### Finding the biaxial strain in the (001) plane at which FePt (P4/mmm) has the desired strain normal to the plane

At what biaxial strain in the (001) plane does the strain normal to the plane of FePt (P4/mmm) reach −0.664 %, within 0.200 %? This is determined by calculations with WC in GPAW. Only the settings -1.6, -0.8, +0.8 and +1.6 % are available for runs.

A first run is made at −1.6 %. It gives 1.539 %. It is known that a crystal that is stretched in a plane usually gets thinner across it. With the current value too high, this points to −0.8 % as the next setting, which gives 0.776 %. A linear estimate through the two latest runs gives about +0.71 %. The run at the nearest setting, +0.8 %, yields −0.793 %. This agrees with the target of −0.664 % within the tolerance. The search stops.